Finding the right density among crystals of two elements

Here the search runs over 12 crystals of two elements: the aim is a density of 8.6 g/cm³, within 0.5 g/cm³, and each candidate is calculated on its own with PBEsol in Quantum ESPRESSO.

What we do know beforehand is the mean atomic mass of every candidate, as follows.

| candidate | structure | mean atomic mass (u) |
|---|---|---|
| Ti2Ni | Fd-3m | 51.48 |
| NbZn | P4/mmm | 79.14 |
| Mg5Zn | P2/m | 31.15 |
| MoN | rock salt | 54.98 |
| RbO | P6_3/mmc | 50.73 |
| CdS | rock salt | 72.23 |
| AlCu3 | Pmmn | 54.41 |
| InAu3 | Pmmn | 176.43 |
| Pt2Si | Pnma | 139.41 |
| MnN | zinc blende | 34.47 |
| Li3P | P6/mmm | 12.95 |
| BeRh | CsCl type | 55.96 |

For crystals of two elements, past results indicate that the mean atomic mass and the density tend to rise together. A higher mean atomic mass therefore points to a higher density, which informs the next choice.

The first candidate is Mg5Zn, with a density of 2.5 g/cm³.

Since the value is below the target, a crystal with a higher mean atomic mass comes next. NbZn, whose mean atomic mass is 79.14 u, yields 8.5 g/cm³.

That settles it: this is the crystal that meets the target of 8.6 g/cm³.